Density of BiSb3Te5Se (R3m) as a function of biaxial strain in the (001) plane

The question addressed here is which biaxial strain in the (001) plane gives BiSb3Te5Se (R3m) a density of 6.84 g/cm³, with a tolerance of 0.01 g/cm³. The answer is obtained from r2SCAN+D3(BJ) calculations in VASP. Calculations are available only at the following settings: -3, -2, -1 and 0 %.

At 0 %, the starting point, the calculation returns 6.64 g/cm³. With the value too low, the relation that stretching a crystal usually lowers its density determines the side on which to continue. The run at -1 % returns 6.71 g/cm³. A straight line through the last two runs reaches the target at about -2.9 %. The nearest available setting is -3 %, which gives 6.84 g/cm³. This value agrees with the target of 6.84 g/cm³ within the tolerance, so no further run is required.